The task here is to find the biaxial strain in the (001) plane at which the in-plane stress of GeC (rock salt) comes to -4.585 GPa, within 1.000 GPa. We answer it by calculation with LDA in VASP. Only a discrete set of settings can be examined here, namely -3, -1.5, +1.5 and +3 %.

At +1.5 %, the starting point, the result is 4.817 GPa.

It helps here to recall that more stretching needs more tensile stress. The value obtained so far is too high, so the next run uses -3 %, on the side this indicates, and yields -11.226 GPa.

By a linear estimate from the two latest runs the target lies at about -1.1 %, so the next run is made at -1.5 %, the nearest setting available. It gives -4.934 GPa.

The target of -4.585 GPa is thus met within the tolerance, and the search ends.